Which of 12 films that contain oxygen has an ionisation energy of 6.1 eV, to within 0.1 eV? To find out, the ionisation energy is calculated for one candidate at a time with PBEsol in the unnamed plane-wave code.

Here are the candidates alongside their mean nearest-neighbour distance, as found in earlier calculations.

| candidate | crystal structure | film | mean nearest-neighbour distance (Å) |
|---|---|---|---|
| TiO2(110) | I4_1/amd | 12.0 Å | 1.86 |
| Ag2SeO4(001) | Fddd | 15.7 Å | 1.85 |
| Lu2Si2O7(110) | C2/m | 15.8 Å | 1.73 |
| SrBiIO2(100) | Cmcm | 5.9 Å | 2.43 |
| ZnGeO3(001) | Pnma | 5.0 Å | 1.86 |
| Si2N2O(010) | Cmc2_1 | 5.5 Å | 1.63 |
| NbBiO4(110) | Cmc2_1 | 11.3 Å | 1.98 |
| Cs2CuAuO2(010) | C2/m | 11.6 Å | 2.20 |
| LiGeBO4(100) | I-4 | 4.5 Å | 1.57 |
| Ba2FeBiO6(110) | Fm-3m | 11.7 Å | 2.05 |
| ZnMoO4(001) | P2/c | 9.7 Å | 1.81 |
| Sr2GaSbO6(100) | I4/m | 11.0 Å | 2.03 |

The choice is guided by what earlier results show for films that contain oxygen: those with a larger mean nearest-neighbour distance mostly have a lower ionisation energy. First up is NbBiO4(110): its ionisation energy comes out at 6.4 eV. Since the value is above the target, a crystal with a larger mean nearest-neighbour distance comes next. Ba2FeBiO6(110), whose mean nearest-neighbour distance is 2.05 Å, yields 4.6 eV. A linear estimate from the two latest results places the target at about 1.99 Å in mean nearest-neighbour distance. Sr2GaSbO6(100), at 2.03 Å, is the closest remaining candidate, giving 6.1 eV. This crystal is the one the search set out to find.